Calculations with PBEsol+D3 in SIESTA, performed for one candidate at a time, were used to find which of 13 crystals of space group P3m1 has a shear modulus of 14 GPa, within 1 GPa.

Earlier calculations provide the mean nearest-neighbour distance for every candidate, as given below.

| candidate | mean nearest-neighbour distance (Å) |
|---|---|
| ZnCdSe2 | 2.50 |
| AlGa2As3 | 2.45 |
| Zn2TeSe | 2.49 |
| Al3SbAsP | 2.45 |
| CdZnS2 | 2.38 |
| Zn4TeS3 | 2.33 |
| CdHgSeS | 2.53 |
| Ga2TeSe | 2.50 |
| GaAlN2 | 1.91 |
| ZnCdTe2 | 2.69 |
| AlGa2Sb3 | 2.65 |
| Al2SbAs | 2.52 |
| GaIn3Te4 | 2.74 |

The choice of the next candidate was based on earlier results for crystals of space group P3m1, in which a larger mean nearest-neighbour distance mostly accompanies a lower shear modulus.

For Zn4TeS3, the first candidate, the calculated shear modulus is 26 GPa. With the value above the target, we turned to AlGa2As3, whose mean nearest-neighbour distance is larger at 2.45 Å, giving 42 GPa. Contrary to expectation, AlGa2As3 brought the result further away. Other factors besides the mean nearest-neighbour distance play a role, and the search goes on. Next, AlGa2Sb3 was chosen for its larger mean nearest-neighbour distance of 2.65 Å, since the previous value was too high. It yields 31 GPa. Being too high, the value calls for a larger mean nearest-neighbour distance. For GaIn3Te4, with 2.74 Å, the result is 13 GPa. No other candidates were needed, because this crystal meets the target of 14 GPa within the tolerance.